# Strain along [1-100] under uniaxial stress as a control parameter for the volume per atom of BaSi2 (CdI2 type)

The target is a volume per atom of 25.342 Å³ for BaSi2 (CdI2 type), with an accepted deviation of 0.020 Å³. The required strain along [1-100] under uniaxial stress is found from a series of r2SCAN calculations in VASP 6.6.1. Runs are restricted to the settings -3, -2, -1 and 0 %.

Starting at 0 %, the first result is 25.497 Å³. Because stretching a crystal usually gives it more volume and the current value is too high, -2 % is chosen for the next run. It yields 25.282 Å³. From a linear estimate based on the last two results, the target is expected near -1.4 %. The closest setting that can be used is -1 %, where 25.384 Å³ is obtained. The search ends without a match. Between -2 % and -1 %, which are neighbours among the available settings, the target of 25.342 Å³ is crossed, yet both results fall outside the tolerance. -1 % comes closest, giving 25.384 Å³. Linear interpolation places the target at about -1.4 %.